For MgPbTeSe (P3m1), the question is which pressure gives a lattice parameter a of 4.0670 Å within 0.0100 Å. Each run is a CHGNet 0.3.0 calculation in the chgnet package. The answer is limited to the computed settings, which are 0, 1.5, 3 and 4.5 GPa.

First run: 0 GPa, giving 4.3494 Å.

So far the value is too high. It is known that pressure usually shortens the lattice parameters. Accordingly 1.5 GPa is tried next and yields 4.2440 Å.

A linear estimate through the last two points gives about 4.0 GPa, so the next run is at 4.5 GPa. It yields 4.0642 Å.

The result lies within the tolerance, and the search stops here.

All runs described above are listed below in the order in which they were made.

```
pressure (GPa),a (Å)
0,4.3494
1.5,4.2440
4.5,4.0642
```